### Finding the biaxial strain in the (0001) plane at which Li6ZnCd (R-3m) reaches a wanted mean nearest-neighbour distance

We look for the biaxial strain in the (0001) plane at which Li6ZnCd (R-3m) has a mean nearest-neighbour distance of 2.681 Å (to within 0.003 Å), using PBEsol in SIESTA. Runs can be performed at -3.6, -2.4, -1.2 and 0 %, but not at any intermediate setting.

Starting at 0 %, we obtain 2.712 Å. Given that stretching a crystal usually moves its atoms apart, we step from a result that is too high to -1.2 %. There we find 2.706 Å. We moved in the right direction but fell short, and try -3.6 % next. It gives 2.654 Å. A straight line through the last two runs reaches the target at about -2.4 %. The nearest available setting, -2.4 %, gives 2.681 Å. That result meets the target of 2.681 Å within the tolerance, and we stop after four runs.